Among 10 crystals of space group Pmm2, we looked for a minimum direct gap of 2.328 eV, within 0.090 eV. The minimum direct gap was computed with PBE in CP2K 2026.2 for one candidate at a time.

The table below lists the volume per atom of each candidate from earlier calculations.

| candidate | volume per atom (Å³) |
|---|---|
| ScCuSeO | 16.4 |
| Hf3TiO8 | 11.0 |
| Al4SbAs3 | 25.2 |
| HfTi2Pb3O9 | 13.9 |
| Al4SbAsP2 | 23.7 |
| AlGaIn2AsP3 | 24.4 |
| ZrTi2Pb3O9 | 14.4 |
| BaHf2PbO6 | 14.6 |
| Hf3TiS8 | 25.4 |
| Hf3TiSe8 | 29.1 |

For crystals of space group Pmm2, earlier results show that the minimum direct gap is mostly smaller where the volume per atom is larger. The search made use of this. We began with Hf3TiO8, which gives 2.797 eV. To lower the result, we chose HfTi2Pb3O9, whose volume per atom is larger (13.9 Å³). This gives 2.362 eV. HfTi2Pb3O9 meets the target with 2.362 eV, after two runs.